Using the strain along [110] under uniaxial stress to reach a given transverse strain for KCuH3 (I4/mcm)

Using VASP with PBEsol, we search for the strain along [110] under uniaxial stress at which the transverse strain of KCuH3 (I4/mcm) equals -0.866 % within 0.100 %. Calculations can only be run at the following settings: -2.4, -1.2, +1.2 and +2.4 %.

A first run at -1.2 % yields 0.682 %. At this stage the value is too high. We know that a crystal that is stretched in one direction usually shrinks across it, so we move to +2.4 % and obtain -1.168 %. With the target bracketed by the runs at -1.2 % and +2.4 %, the next choice is +1.2 %. This gives -0.677 %. Although -0.866 % falls between the results for +1.2 % and +2.4 %, neither is close enough, and there is no setting between them to try. We therefore report +1.2 %, at -0.677 %, as the closest. Interpolating linearly between the two suggests the target would be reached at about +1.7 %.